Reaching a target volume per atom for Ge2N2O (Cmc2_1) by varying the biaxial strain in the (001) plane

This section asks which biaxial strain in the (001) plane gives Ge2N2O (Cmc2_1) a volume per atom of 14.629 Å³, within 0.020 Å³. Each run is a PBE calculation in GPAW. The calculations are limited to a fixed set of settings, namely 0, +0.5, +1 and +1.5 %.

A first calculation at 0 % yields 14.367 Å³. So far the value is too low. Since stretching a crystal usually gives it more volume, the next run moves to the side that this points to, with +0.5 %, and gives 14.502 Å³. A linear estimate from the last two results puts the target near +0.97 %. We therefore run at +1 %, the closest available setting, and obtain 14.624 Å³. This is close enough to the target of 14.629 Å³, within the tolerance, and the search ends after three runs.